At which pressure does the lattice parameter c of AlBiO3 (R3m) reach 6.705 Å, within 0.007 Å? We answer this with PBEsol calculations in VASP. Only the settings 0, 2.5, 5 and 7.5 GPa can be used.

The search begins at 2.5 GPa, which gives 6.654 Å. The value so far is too low. Since pressure usually shortens the lattice parameters, the next setting is 0 GPa. It gives 6.703 Å. This value is within the tolerance of the target. The search took two runs in total.